The question was at which strain along [11-20] under uniaxial stress the uniaxial stress of Bi5Sb3 (R3m) would come to -0.97 GPa, with a tolerance of 0.09 GPa. Calculations with r2SCAN in VASP 6.6.1 were used to answer it. Runs could be carried out only at -1.6, -0.8, +0.8 and +1.6 %.

The first run, at +0.8 %, gave 0.43 GPa. The result was too high, and it is known that more stretching needs more tensile stress. The search therefore moved to -0.8 %, which gave -0.45 GPa. From the last two runs, a linear estimate placed the target near -1.75 %. We used the closest available setting, -1.6 %, and obtained -0.91 GPa. With this result inside the tolerance, the search was complete after three runs.